## Data on crystals that contain tantalum: selection by elastic constant C44

Among 12 crystals that contain tantalum, a crystal with an elastic constant C44 of 182 GPa, within 8 GPa, is sought. Calculations with PBEsol in the unnamed code are carried out for one candidate after another. For each candidate, the formation energy had already been calculated. These values are collected in the table below.

| candidate | formation energy (eV/atom) |
|---|---|
| TaV2 (cubic Laves) | −0.109 |
| TiTaC2 (P4/mmm) | −0.868 |
| TaC (rock salt) | −0.688 |
| TaAl3Ni2 (P4/mmm) | −0.536 |
| Ta3Co2Cu (P4/mmm) | −0.047 |
| TaPtMo2 (P4_2/mmc) | −0.218 |
| Ta4NbP5 (P-6m2) | −1.040 |
| LiTa2Mo (Heusler) | 0.228 |
| Hf2TaC3 (P-3m1) | −0.931 |
| TiTa2Ru3 (P4/mmm) | −0.448 |
| TaNbRu2 (P4/mmm) | −0.260 |
| Ti2Ta2VC5 (R-3m) | −0.762 |

For crystals that contain tantalum, earlier results indicate that the elastic constant C44 mostly falls as the formation energy rises. Candidates were therefore chosen on this basis.

The calculation for the first candidate, TiTaC2, yields 200 GPa.

A crystal with a higher formation energy is required, as the last value is too high. Ti2Ta2VC5, whose formation energy is −0.762 eV/atom, yields 237 GPa.

For Ti2Ta2VC5, the value moves away from the target, which shows that the formation energy is not the only factor. The search is continued nonetheless. A crystal with a higher formation energy is required, as the last value is too high. TiTa2Ru3, whose formation energy is −0.448 eV/atom, yields 90 GPa.

A straight line through the last two results puts the target at a formation energy of about −0.645 eV/atom. Of the remaining candidates, TaC comes closest with −0.688 eV/atom, and it gives 182 GPa.

The target 182 GPa is thereby met, so this crystal was taken as the one looked for.